This search goes through 12 crystals that contain germanium to find one with a net spin moment per atom of 0.55 μB within 0.04 μB. The calculations use PBE+U in VASP, one crystal at a time. For each candidate, the volume per atom is already known from previous calculations. The values are:

| candidate | volume per atom (Å³) |
|---|---|
| CaCoGeO4 (Pnma) | 13.3 |
| EuGa2Fe6Ge4 (P6/mmm) | 14.3 |
| Eu12Pd6Ge (Im-3) | 31.8 |
| Na4Eu2GeAs4 (Cc) | 27.3 |
| Na2MnGeO5 (P4/nmm) | 12.8 |
| LiGdGeO4 (Pnma) | 13.5 |
| Ni4GeO7 (P6_3) | 10.5 |
| MnCu2GeO4 (Pc) | 14.2 |
| ZnFeGeO4 (Pnma) | 11.9 |
| Cs2MnGe3O9 (P6_3/m) | 15.7 |
| La3Co5GeO14 (P1) | 13.3 |
| GdGaRu6Ge5 (P6mm) | 16.0 |

In earlier results for crystals that contain germanium, crystals with a larger volume per atom were mostly found to have a larger net spin moment per atom. This is taken into account when selecting the next candidate.

1. A first calculation, for MnCu2GeO4, yields 0.00 μB.
2. That is below the target, so we choose GdGaRu6Ge5, whose volume per atom of 16.0 Å³ is larger. It gives 0.53 μB.

This is the crystal that was looked for, so the search ends here.